Suppose we need AlGa5Se6 (single layer) with a lattice parameter a of 6.666 Å, within 0.020 Å. Which share of Ga replaced by In achieves this? Calculations with PBE in VASP 6.6.1 will tell. Calculations are available only at the following settings: 0, 20, 60, 80 and 100 %.

The first run, at 100 %, gives 6.981 Å.

Here the first result is too high, and it came from an extreme setting. That leaves settings on one side only. Taking 80 % next, we obtain 6.898 Å.

Next, a straight line through the two latest points suggests about 24 %. The nearest available choice, 20 %, yields 6.673 Å.

This is within the tolerance, so the search ends.